The formation energy of CdGeP2 (I-42d) depends on the share of P replaced by As. Runs with PBEsol in the unnamed plane-wave code are used to find where it comes to -0.1010 eV/atom, within 0.0020 eV/atom. Runs can only be done at 0, 25, 50, 75 and 100 %. Nothing in between is available.

A first run at 50 % gives a value of -0.0720 eV/atom.

The first value lies above the target. Which way to move is not yet known, so a second run follows at 0 %, with -0.1005 eV/atom.

This lies within the tolerance, and the search ends.